MS0 calculations in VASP are run on 15 crystals of three elements, one at a time, until one shows a mean nearest-neighbour distance of 2.674 Å within 0.030 Å. The candidates and their known mean atomic masses:

| candidate | mean atomic mass (u) |
|---|---|
| Ag3PS4 (I-42m) | 60 |
| Ni3PdSi8 (Pm-3m) | 42 |
| Cd4Se3S (P-43m) | 90 |
| KNbO3 (R3m) | 36 |
| GaAgTe2 (I-42d) | 108 |
| V6CoRh (Pm-3) | 58 |
| InNiAu2 (P4/mmm) | 142 |
| ZrHfO4 (I4_1/a) | 56 |
| CuScO2 (P6_3/mmc) | 35 |
| Ba2AuSb (Heusler) | 148 |
| MgZn2S3 (R3m) | 42 |
| Hg4Se3S (P-43m) | 134 |
| Bi2SeO2 (I4/mmm) | 106 |
| MgCdGe (half-Heusler) | 70 |
| ZrTiO4 (I-4m2) | 34 |

In earlier results on crystals of three elements, the mean nearest-neighbour distance was mostly larger for those with a higher mean atomic mass. This trend guides the choice.

1. V6CoRh is calculated first and gives 2.389 Å.
2. The result lies below the target. A crystal with a higher mean atomic mass comes next, Cd4Se3S (90 u), and gives 2.603 Å.
3. A linear estimate from the last two results places the target near a mean atomic mass of 101 u. The closest candidate left is Bi2SeO2, at 106 u, which yields 2.516 Å.
4. Bi2SeO2 goes against the rule of thumb, since its result lies further from the target. The mean atomic mass alone does not decide the outcome. To raise the value, the next choice has a higher mean atomic mass: GaAgTe2, with 108 u, giving 2.670 Å.

This is the crystal the search was looking for. It took four runs.